This search finds the biaxial strain in its plane that brings the mean nearest-neighbour distance of ScSbTeSe2 (single layer) to 2.8312 Å, with a tolerance of 0.0009 Å. All runs were done with PBE in VASP. Only the settings 0, +0.5, +1 and +2 % can be used here, so any value in between has to be judged from these runs.

We start at 0 %. This gives 2.8240 Å. The current value is too low, and stretching a crystal usually moves its atoms apart. This points to +1 % as the next setting. The run gives 2.8333 Å.

The target is bracketed by 0 % and +1 %. A run at +0.5 %, in between, gives 2.8286 Å. Neither +0.5 % nor +1 % gives a result within the tolerance, although the target of 2.8312 Å falls between them and no setting lies in between. The nearer one is +1 %, with 2.8333 Å. Linear interpolation suggests the target would be reached at about +0.78 %.

Below is the complete list of runs, kept in the order in which they were done.

```
strain (%),mean nearest-neighbour distance (Å)
0,2.8240
1,2.8333
0.5,2.8286
```